## Crystals of four elements: looking for a given transverse speed of sound

Using SevenNet-l3i5 in SevenNet, we calculate the transverse speed of sound of candidates from a set of 12 crystals of four elements, one at a time, until one lies within 0.09 km/s of 4.20 km/s. For each candidate, the volume per atom is known from previous calculations:

| candidate | volume per atom (Å³) |
|---|---|
| LaScAl2O6 (P4/mmm) | 10.3 |
| NbCu3SeS3 (R3m) | 21.7 |
| Hf2NbVN4 (C2/m) | 10.8 |
| YAl2GaO6 (R3) | 10.4 |
| ScGa2InS6 (P-3m1) | 21.4 |
| LiTa2AgO6 (R32) | 11.8 |
| W3GeSn2O15 (Cm) | 12.7 |
| Hf2TiNb2C5 (R3m) | 11.6 |
| NbW4MoC6 (Cm) | 10.7 |
| LuAl2GaO6 (R3) | 10.2 |
| NaLiTa2O6 (R32) | 11.6 |
| AlAgPtIr (P4mm) | 15.5 |

We can use a trend from earlier results here. For crystals of four elements, those with a larger volume per atom mostly have a lower transverse speed of sound. The first candidate is AlAgPtIr, and its transverse speed of sound comes out as 1.76 km/s. That is too low, so we move to a crystal with a smaller volume per atom: LaScAl2O6, at 10.3 Å³. It gives 4.16 km/s. Its value is close enough to 4.20 km/s, which makes it the crystal we wanted. The search took two runs.